**Biaxial strain in the (001) plane and the density of FeCoTe2 (Imm2)**

Calculations with PBEsol in the unnamed code show at which biaxial strain in the (001) plane the density of FeCoTe2 (Imm2) comes to 9.10 g/cm³, within 0.02 g/cm³. We can compute results at -1.2, 0, +1.2 and +2.4 %, and at no other setting.

A first run at +1.2 % gives 8.85 g/cm³. A value that is too low calls for a change of setting. Since stretching a crystal usually lowers its density, the change went toward −1.2 %. This gave 9.11 g/cm³. This meets the target of 9.10 g/cm³ within the tolerance. The search ends after two runs.